In this exercise we look for the biaxial strain in the (001) plane at which AgMo (P4/mmm) has a density of states near the Fermi level of 0.643 states/eV per atom, within 0.006 states/eV per atom. The calculations are done with LDA in Elk 10.4.9. The crystal structures used here had been relaxed beforehand with another method, PBEsol. In this exercise the calculations can be carried out only at the settings -1.2, 0, +1.2 and +2.4 %, so the answer must be chosen from among these values.

Starting at 0 %, we find 0.679 states/eV per atom. That lies too high, but with only one result we cannot yet tell which way to move. A second run at +2.4 % gives 0.756 states/eV per atom. From a linear estimate through the last two runs, the target should lie near −1.1 %. The closest setting on offer is −1.2 %, which gives 0.644 states/eV per atom. That is close enough to 0.643 states/eV per atom to meet the tolerance, and the search is therefore finished.